Goal: a mean nearest-neighbour distance of 2.2833 Å for Co2Ge (P6_3/mmc), within 0.0030 Å, by tuning the pressure. Calculations: PBEsol in VASP 6.6.1. The settings open to me are 0, 5, 10 and 20 GPa, and nothing else.

Run 1 at 0 GPa: 2.3413 Å.
The current value is too high, and pressure usually brings the atoms closer together. That points me to 10 GPa, which came out at 2.3105 Å.
Drawing a straight line through the last two points puts the target near 18.8 GPa. At 20 GPa, the nearest available, the result is 2.2847 Å.
Good enough: the result is within tolerance, and I made three runs in total.